### NbN (NiAs type): the pressure required for a given basal-plane Drude plasma energy

Calculations with PBE in Quantum ESPRESSO 7.5 were used to find the pressure at which NbN (NiAs type) has a basal-plane Drude plasma energy of 3.31 eV, within 0.01 eV. No runs can be made at settings other than 0, 5, 10, 15 and 20 GPa.

The first run, at 0 GPa, gave 3.07 eV.

Since the first run already used an extreme setting and its value came out too low, the search could only continue in one direction. The next run was made at 5 GPa, which gave 3.14 eV.

The last two runs, joined by a straight line, reach the target at about 17.1 GPa. The run at 15 GPa, the nearest available setting, gave 3.26 eV.

A straight line through the last two runs reaches the target at about 19.2 GPa. The nearest available setting, 20 GPa, was run next and gave 3.31 eV.

The target of 3.31 eV is met within the tolerance, so no further runs were needed.

Below, each of the runs is listed in the order in which it was done.

```
pressure (GPa)  basal-plane Drude plasma energy (eV)
0                                               3.07
5                                               3.14
15                                              3.26
20                                              3.31
```